## A target band gap among crystals that contain germanium

Among 12 crystals that contain germanium, we look for one whose band gap is 1.1 eV, allowing 0.1 eV. Each candidate's band gap is calculated in turn using PBEsol+D3(BJ) in GPAW. All structures had been relaxed with PBE before the properties were calculated with a different method.

For each candidate, the mean atomic mass is known in advance, as the following table shows.

| candidate | structure | mean atomic mass (u) |
|---|---|---|
| GeSnO4 | Pmn2_1 | 42.6 |
| CaAl2Ge2 | P-3m1 | 47.9 |
| MgZnGe2O6 | R3 | 33.1 |
| Mg2Zn2SiGeO8 | Imm2 | 29.1 |
| Si2GeN4 | P2_1/m | 26.4 |
| SiGeAs8C4 | P-43m | 53.4 |
| GeO2 | rutile | 34.9 |
| SiGeO4 | Cmmm | 27.5 |
| SiGeO4 | C222_1 | 27.5 |
| In2Ge2O7 | C2/m | 44.3 |
| MgZnSiGeO6 | R3 | 28.6 |
| ZnGeP2 | I-42d | 50.0 |

Earlier results for crystals that contain germanium show that those with a higher mean atomic mass mostly have a smaller band gap, and we use this to guide the choice of the next candidate.

SiGeO4 (C222_1) is calculated first, and its band gap is 4.2 eV. Since the result is above the target, we turn to a crystal with a higher mean atomic mass, namely ZnGeP2 (50.0 u). It gives 1.1 eV. This is the crystal we were looking for, so the search ends here after two runs.